For WO3 (P-42_1m), the in-plane stress is to be brought to 1.30 GPa within 0.01 GPa by choosing the biaxial strain in the (001) plane. Runs use PBE in VASP. Calculations are limited to -2, -1, +1 and +2 %.

First run at −1 %: the result is −2.67 GPa. The value so far is too low. Since more stretching needs more tensile stress, the next setting is +2 %, on the side this points to. It gives 1.32 GPa.

With the target between the results at −1 % and +2 %, the run at +1 % comes next and gives 1.30 GPa. That is within the tolerance, so the search ends here.